# Choosing among crystals that contain nitrogen by their shear moduli

The task is to find, among 13 crystals that contain nitrogen, one whose shear modulus is 172 GPa to within 4 GPa. Each candidate is calculated separately with PBEsol in the unnamed plane-wave code. We begin from earlier calculations, which give the following formation energy for the candidates.

| candidate | structure | formation energy (eV/atom) |
|---|---|---|
| TiTa3N2 | P3m1 | -1.0966 |
| V3CN2 | Immm | -0.9699 |
| V6CN2 | P-31m | -0.9396 |
| Hf2NbAlN4 | I-4m2 | -1.4535 |
| ScAl5N6 | P3m1 | -1.4691 |
| Zr2TiNbN4 | P4/mmm | -1.6955 |
| GaInAsN | Pmc2_1 | -0.1551 |
| Al4GaN5 | I-4 | -1.2770 |
| ZrTi2NbN4 | P4mm | -1.6979 |
| AlGa2In3N6 | P3m1 | -0.3423 |
| YSc2In2N5 | P1 | -1.0831 |
| Ga3In2AsN4 | P1 | -0.1926 |
| YSc2AlN4 | Cm | -1.6913 |

Among crystals that contain nitrogen, a higher formation energy mostly goes with a lower shear modulus, according to earlier results. We use this to choose the next candidate. The first candidate is Al4GaN5, with a shear modulus of 116 GPa. Since the value is too low, we choose ZrTi2NbN4, whose formation energy is lower, at -1.6979 eV/atom. Its result is 169 GPa. Since this result lies within the tolerance, this crystal is the one sought.